Searching crystals that contain aluminium for a target effective hole mass

Among 15 crystals that contain aluminium, the workflow searches for one with an effective hole mass of 1.4 mₑ within 0.1 mₑ. The effective hole mass is obtained from r2SCAN calculations in the unnamed plane-wave code, one candidate at a time. The table below lists the minimum direct gap of each candidate, taken from earlier calculations.

| candidate | minimum direct gap (eV) |
|---|---|
| AlGa5P6 (Cm) | 2.2 |
| Al3AgAs2Se2 (P-4m2) | 1.7 |
| Y4AlGaAs6 (P3m1) | 0.8 |
| LuScAl2O6 (I-42m) | 3.5 |
| YAl3Ga2N6 (Cm) | 3.2 |
| Sc2AlIn2N5 (R-3m) | 2.4 |
| AlIn3Sb3As (R3m) | 0.4 |
| BeAl2SiAs4 (I-42m) | 1.5 |
| AlB2Sb2As (P3m1) | 1.5 |
| AlAgSeS (I2_12_12_1) | 2.2 |
| CaAlGaSe4 (I-4) | 3.1 |
| YScAlN3 (Imm2) | 1.5 |
| AlGa2SbAs2 (Pm) | 0.6 |
| YAl4N5 (C2/m) | 2.7 |
| Ti2AlNi2P (R3m) | 0.5 |

Among crystals that contain aluminium, a larger minimum direct gap has mostly gone with a larger effective hole mass in earlier results. This trend guides the choice of candidates.

1. Starting with Sc2AlIn2N5, the calculated effective hole mass is 0.7 mₑ.
2. Because the value is too low, the search turns to YAl3Ga2N6, which has a larger minimum direct gap (3.2 eV). The calculation gives 1.4 mₑ.

With this result inside the tolerance, the crystal is identified, and the workflow stops after two runs.